This section determines the share of Al replaced by Ti required for AlN (rock salt) to reach a mean nearest-neighbour distance of 2.0188 Å within 0.0050 Å. All runs were performed in VASP at the r2SCAN level. No settings other than 0, 25, 50, 75 and 100 % are accessible in the calculations.

At 75 %, the first calculation yielded 2.1033 Å. Being above the target, this value calls for a second run to show which way to go. At 100 %, 2.1198 Å was obtained. The change went the wrong way, so 50 % was calculated next, on the other side, giving 2.0701 Å. The last step went in the right direction but not far enough, so the next run was made further on, at 25 %. It gave 2.0539 Å. This moved towards the target without reaching it. Continuing in the same direction, 0 % gave 2.0168 Å. This is within the tolerance of the target, and the search was ended after five runs.